For CuCl (wurtzite), I need the strain along [11-20] under uniaxial stress that brings the volume per atom to 19.97 Å³, within 0.01 Å³. The runs use PBE in VASP 6.6.1. I can only run the calculation at -3, -2, -1 and 0 %.

I start at -3 %. It gives 19.81 Å³.

I need to correct a value that is too low. Given that stretching a crystal usually gives it more volume, the setting to try is -1 %. It yields 19.93 Å³.

From a straight line through the last two runs: about -0.3 %. Next run at 0 %, the closest I can use. Result: 19.97 Å³.

This result is within the tolerance, so no further runs are needed.

The runs described above, in the order they were made:

```
strain (%)  volume per atom (Å³)
-3                         19.81
-1                         19.93
0                          19.97
```